### Finding the biaxial strain in the (0001) plane that gives SiO2 (P3_221) a chosen volume per atom

At which biaxial strain in the (0001) plane does the volume per atom of SiO2 (P3_221) reach 12.27 Å³, within 0.05 Å³? Calculations with non-SCC DFTB in DFTB+ answer this. Runs can be made at -2, -1, 0, +1 and +2 % only.

A first calculation at -2 % yields 11.83 Å³. So far the value was too low. The search moved to -1 % because stretching a crystal usually gives it more volume. This run gave 12.06 Å³. The last two runs define a straight line. It meets the target at about -0.1 %. The next run is at 0 %, the nearest setting. The result is 12.29 Å³. This is close enough to the target. The search took three runs in all.